## Matching a target work function within films that contain silver

Which of 14 films that contain silver has a work function of 6.1 eV, within 0.1 eV? I calculate the work function with PBE in VASP, one candidate at a time. The table gives the mean nearest-neighbour distance of each candidate, taken from earlier calculations.

| candidate | crystal structure | film | mean nearest-neighbour distance (Å) |
|---|---|---|---|
| InAg(100) | C2/m | 4.9 Å | 2.988 |
| AgO(001) | P2_1/c | 5.4 Å | 2.074 |
| Ag2Te(001) | P2_1/c | 15.5 Å | 2.827 |
| NiCuAgSn(110) | F-43m | 6.7 Å | 2.650 |
| Al2NiCu2Ag(110) | P4mm | 8.6 Å | 2.522 |
| InAg3(100) | C2/m | 5.0 Å | 2.928 |
| InAgSn(11-20) | P3m1 | 5.1 Å | 2.930 |
| Zn3Ag3Au2(111) | – | 10 Å, Zn at the surface | 2.830 |
| Na3Y3InTl2Ag3(110) | – | 8 Å, Tl at the surface | 3.114 |
| Li3In2Ag3(111) | – | 10 Å, Li at the surface | 2.860 |
| Cu2AgSn(100) | Ama2 | 4.4 Å | 2.653 |
| Cu2Ag(0001) | – | 7 Å, Cu at the surface | 2.723 |
| AgAs2(001) | Pnnm | 9.1 Å | 2.535 |
| Al2Ag(10-10) | – | 7 Å, Ag at the surface | 2.807 |

The choice follows what earlier results show for films that contain silver, namely that the work function tends to fall as the mean nearest-neighbour distance rises. My first run is for InAg(100), and the result is 4.1 eV. Below the target. A crystal with a smaller mean nearest-neighbour distance comes next, Al2NiCu2Ag(110) with 2.522 Å, giving 4.6 eV. That is too low, so I take a crystal with a smaller mean nearest-neighbour distance next: AgO(001), whose mean nearest-neighbour distance is 2.074 Å. It gives 6.1 eV. This is the crystal I was looking for, so the search ends here.